The transverse speed of sound of 10 crystals of space group Pm that contain lead is calculated one by one with PET-MAD-S 1.6 (UPET) until one reaches 1.043 km/s within 0.100 km/s. Volume per atom for each candidate, from earlier calculations:

```
candidate     volume per atom (Å³)
Cs4Pb4I9Br3                  44.30
BaCa7Pb16                    31.67
In3Ag3PbSb                   24.40
Si4GeSnPbC5                  13.98
Si8Ge6SnPb5                  26.73
SiGe18Pb                     23.69
Si8Ge6Sn3Pb3                 26.11
Si4GePb2C5                   14.38
Si4GePbN8                    11.91
CdSn2Pb3S6                   25.16
```

For crystals of space group Pm that contain lead, earlier results give a trend: where the volume per atom is larger, the transverse speed of sound is mostly lower. The choice of candidates follows this.

1. The first candidate, Si8Ge6Sn3Pb3, gives 2.453 km/s.
2. Above target, so larger volume per atom next: BaCa7Pb16, volume per atom 31.67 Å³, gives 1.049 km/s.

This crystal fits. No further candidates checked.